I sought the pressure at which the change in volume per atom of Re (hcp) comes to -1.5 % with a tolerance of 0.1 %, running PBEsol calculations in SIESTA at several settings. The available data are limited to the settings 2, 4, 6 and 8 GPa.

The run at 2 GPa, with which I began, gives -0.5 %. I began at one end of the range of settings, and the result there was too high. All remaining candidates lie on the opposite side, so the second run uses 4 GPa. It gives -1.0 %. The straight line through the previous two results meets the target near 6.0 GPa. I chose 6 GPa as the closest setting and obtained -1.4 %. This lies within the tolerance of the target, so I end the search here, after three runs.